**Searching crystals that contain titanium for a target Debye temperature**

We look for a crystal among 9 crystals that contain titanium with a Debye temperature of 390 K. A result within 10 K counts. Each candidate is calculated on its own with SevenNet-l3i5 in SevenNet 0.13.0. Earlier calculations give the volume per atom for each candidate. They are listed in the table below.

\begin{tabular}{lr}
\hline
candidate & volume per atom (Å³) \\
\hline
TiRuCN (P4/mmm) & 10.11 \\
Ti6TaWC8 (P2/m) & 10.39 \\
BaSrTiSnO6 (I-4) & 13.48 \\
BaSrTi2O6 (R3m) & 12.95 \\
TiAg3 (P6\_3/mmc) & 17.69 \\
Sr2ZrTiO6 (Amm2) & 13.83 \\
Ti2FeNiO6 (R3) & 10.62 \\
TiB2 (P6/mmm) & 8.58 \\
HfTi2VO8 (P-1) & 11.10 \\
\hline
\end{tabular}

The choice was guided by earlier results for crystals that contain titanium. In that group, those with a larger volume per atom mostly have a lower Debye temperature. For TiB2, the first candidate, we get 1018 K. The result is above the target. The next candidate should have a larger volume per atom. We choose TiAg3, at 17.69 Å³. It gives 221 K. The result is below the target. The next candidate should have a smaller volume per atom. We choose Sr2ZrTiO6, at 13.83 Å³. It gives 384 K. The value is close enough to 390 K. This crystal is the answer.